Problem: find the biaxial strain in the (100) plane at which the density of AlGaCo2 (P4/mmm) reaches 7.59 g/cm³ within 0.01 g/cm³. The density is calculated with optB88-vdW in CP2K. Only the settings -0.8, 0, +0.8 and +1.6 % can be computed.

A first calculation at 0 % returns 7.55 g/cm³.

The setting -0.8 % is chosen next, since the value so far is too low and stretching a crystal usually lowers its density. The calculation at -0.8 % gives 7.59 g/cm³.

The deviation from 7.59 g/cm³ is within the tolerance. The search is complete after two runs.